Choosing the shear strain between [001] and [100] at which In2AsP (P-4m2) attains a required mean nearest-neighbour distance

For In2AsP (P-4m2), which shear strain between [001] and [100] gives a mean nearest-neighbour distance of 2.5859 Å, within 0.0006 Å? We answer this with calculations in tblite 0.8.0, using GFN1-xTB. The choice of settings is limited to 0, +2.25, +4.5 and +6.75 %, and no further values can be calculated.

At +2.25 %, the starting point, the result is 2.5899 Å. That is too high, and one run does not show which way to go, so a second run is made at +4.5 %. It gives 2.5861 Å. The value lies inside the tolerance, so the search finishes with two runs.